At which strain along [0001] under uniaxial stress does the uniaxial stress of Ni2H (R-3m) reach -2.359 GPa, within 0.200 GPa? We answer this with PET-OMat-S calculations in UPET. Calculations can be done at -1, -0.5, +0.5 and +1 % only.

A first calculation at -0.5 % yields -1.157 GPa.

So far the value is too high. We know that more stretching needs more tensile stress. The search therefore moves to -1 % and obtains -2.282 GPa. The target is met within the tolerance, and the search is complete.